The Young's modulus of crystals of three elements: a targeted search

The question is which of 12 crystals of three elements has a Young's modulus of 73.82 GPa, within 8.00 GPa. We calculate the Young's modulus for one candidate at a time, with PET-OMAD-S in UPET.

Earlier calculations already give the volume per atom for every candidate. These values are collected in the following table.

<table>
<tr><th>candidate</th><th>structure</th><th>volume per atom (Å³)</th></tr>
<tr><td>Zn2PdPt</td><td>Cmcm</td><td>13.819</td></tr>
<tr><td>Y2SbP</td><td>P4/mmm</td><td>25.484</td></tr>
<tr><td>LiNbO3</td><td>R-3</td><td>11.027</td></tr>
<tr><td>Zn2BeS3</td><td>P3m1</td><td>17.531</td></tr>
<tr><td>TiCoSb</td><td>half-Heusler</td><td>16.412</td></tr>
<tr><td>WMo2N3</td><td>Cmc2_1</td><td>9.844</td></tr>
<tr><td>Ga3InAs4</td><td>P-43m</td><td>24.064</td></tr>
<tr><td>In3As2P</td><td>Imm2</td><td>27.257</td></tr>
<tr><td>Ti5Se3S</td><td>Cm</td><td>17.146</td></tr>
<tr><td>AlCuPt</td><td>Imm2</td><td>13.362</td></tr>
<tr><td>Ba2Ge5Sn</td><td>Amm2</td><td>25.734</td></tr>
<tr><td>TiNb2Si6</td><td>C222</td><td>14.216</td></tr>
</table>

Among crystals of three elements, a larger volume per atom mostly goes with a lower Young's modulus, as earlier results show. We use this to choose which candidate to calculate.

The first candidate is LiNbO3. Its Young's modulus comes out as 96.47 GPa. Since we are above the target, we move to a larger volume per atom. AlCuPt, at 13.362 Å³, gives 163.60 GPa. AlCuPt does not follow the rule of thumb: its result lies further from the target. This shows that the volume per atom is not all that matters. The search continues. We are above the target and go to a larger volume per atom: the calculation for Zn2BeS3, with a volume per atom of 17.531 Å³, yields 101.21 GPa. The result is above the target. We therefore choose a candidate with a larger volume per atom, namely Ga3InAs4 (24.064 Å³), and obtain 82.47 GPa. Joining the two latest results by a straight line, we expect the target near a volume per atom of 27.079 Å³. We take In3As2P, whose volume per atom of 27.257 Å³ is nearest, and obtain 70.04 GPa. The search is complete: this is the crystal we were after, found after five runs.